Selecting from crystals that contain cadmium by bulk modulus

Among 12 crystals that contain cadmium, we look for one whose bulk modulus equals 168.06 GPa to within 5.00 GPa. The bulk modulus is calculated with CHGNet 0.3.0 in the chgnet package, one candidate after another.

Earlier calculations provide the volume per atom for each of the candidates, and we collect these values in the table that follows.

\begin{tabular}{lrr}
\hline
candidate & structure & volume per atom (Å³) \\
\hline
CdAl2O4 & spinel & 10.85 \\
BaCd2Sb2 & P-3m1 & 33.71 \\
CdCoO2 & P4/mmm & 11.84 \\
CdCO3 & R-3c & 12.10 \\
Mg3CdO4 & Pm-3m & 10.97 \\
MgCd2O3 & P3m1 & 15.52 \\
MgCdO2 & P4/mmm & 11.99 \\
Zn2CdO3 & Cmc2\_1 & 13.76 \\
CdS & zinc blende & 26.20 \\
SrCdO2 & P4/mmm & 16.19 \\
BaCd2As2 & P-3m1 & 28.87 \\
Mg2Cd3Te5 & I-4m2 & 35.47 \\
\hline
\end{tabular}

For crystals that contain cadmium, earlier results suggest that the volume per atom and the bulk modulus tend to move in opposite directions: a larger volume per atom mostly comes with a lower bulk modulus. This helps us choose among the candidates.

For the first candidate, Mg3CdO4, the bulk modulus comes to 133.17 GPa. Since the value is too low, the search turns to a smaller volume per atom, choosing CdAl2O4 (10.85 Å³). It gives 170.52 GPa. This crystal thus meets the target of 168.06 GPa within the tolerance, and the search is complete after two runs.